We want to find, among 10 crystals of two elements, one with a density of 8.403 g/cm³, give or take 0.300 g/cm³. I calculate the density with PBE in GPAW for one candidate after the other. The table below gives the known mean atomic mass of each candidate.

```
candidate            mean atomic mass (u)
ZrZn2 (cubic Laves)                  74.0
WO2 (rutile)                         71.9
Si5Sn3 (C2/c)                        62.1
Ti5Si3 (P6_3/mcm)                    40.4
Pt2Ru (CdI2 type)                   163.7
YF3 (ReO3 type)                      36.5
TaAl3 (Imm2)                         65.5
NbCu (NiAs type)                     78.2
HgS (P3_221)                        116.3
HfSe2 (fluorite)                    112.1
```

Among crystals of two elements, a higher mean atomic mass has mostly gone with a higher density in earlier results. That helped decide which candidate to try. The first candidate was WO2, with a density of 10.624 g/cm³. Too high, so the search moved to a lower mean atomic mass. The next candidate, Si5Sn3 with 62.1 u, gave 4.008 g/cm³. From the two latest results, a straight line suggests a mean atomic mass of roughly 68.6 u. Among the remaining candidates, TaAl3 is closest with 65.5 u. Its result was 6.609 g/cm³. After three runs, the search has come up empty. Going by the results so far and the rule we used to steer it, the crystal we want should have a mean atomic mass between 65.5 u and 71.9 u, but none of the remaining candidates falls in that range. The closest we got was TaAl3, at 6.609 g/cm³.